# Selecting from crystals that contain boron by minimum direct gap

For 11 crystals that contain boron, the question is which one has a minimum direct gap of 4.8 eV, give or take 0.2 eV. The minimum direct gap of each candidate is calculated in turn with SCAN in VASP. From earlier calculations, the candidates have the following values of the mean nearest-neighbour distance.

| candidate | structure | mean nearest-neighbour distance (Å) |
|---|---|---|
| B5Sb2P3 | R3m | 2.00 |
| In5BN6 | P31m | 1.91 |
| Al2BP3 | P3m1 | 2.17 |
| CaPtB2O6 | R-3 | 1.54 |
| In2BP3 | P3m1 | 2.26 |
| GaB2PN2 | P3m1 | 1.65 |
| ScBO3 | R-3c | 1.53 |
| InBPN | R3m | 1.81 |
| B2O3 | P3_121 | 1.37 |
| Al2BAsP2 | I-4m2 | 2.23 |
| RbZn2BO3F2 | R32 | 1.77 |

For crystals that contain boron, earlier results suggest that the minimum direct gap is mostly smaller where the mean nearest-neighbour distance is larger. Candidates are chosen with this in mind.

Starting with Al2BP3, the calculation gives 1.6 eV.

The result falls short of the target. Moving to a smaller mean nearest-neighbour distance, the next candidate is RbZn2BO3F2 (1.77 Å), which gives 4.4 eV.

Drawing a straight line through the last two points, the target lies near a mean nearest-neighbour distance of 1.71 Å. The closest candidate left is GaB2PN2, at 1.65 Å, with a result of 1.5 eV.

Contrary to the rule of thumb, GaB2PN2 took the value further from the target. Clearly mean nearest-neighbour distance does not decide everything, and the search continues. With the result too low, ScBO3 follows, having a smaller mean nearest-neighbour distance of 1.53 Å. It gives 4.9 eV.

That makes it the crystal sought, and the search stops after four runs.